## AlGa4InN6 (Cmmm): setting the transverse strain by changing the strain along [001] under uniaxial stress

At which strain along [001] under uniaxial stress does the transverse strain of AlGa4InN6 (Cmmm) reach 0.431 %, within 0.050 %? Calculations with rev-vdW-DF2 in CP2K answer this. Only the values -1.6, -0.8, +0.8 and +1.6 % can be sampled in the calculations.

At -1.6 %, the first run gives 0.541 %. The value is too high at this point. We moved to +0.8 %, since a crystal that is stretched in one direction usually shrinks across it. The new value is -0.243 %.

The results at -1.6 % and +0.8 % bracket the target. A run at -0.8 %, between them, gives 0.270 %. The results for -1.6 % and -0.8 % lie on either side of the target of 0.431 %. These settings are neighbours. Neither is within the tolerance, so no setting fits. The nearest result is 0.541 %, from -1.6 %. Between the two, a straight line reaches the target at about -1.28 %.

Below is the full list of runs, in the order in which they were made.

| strain (%) | transverse strain (%) |
|---|---|
| -1.6 | 0.541 |
| 0.8 | -0.243 |
| -0.8 | 0.270 |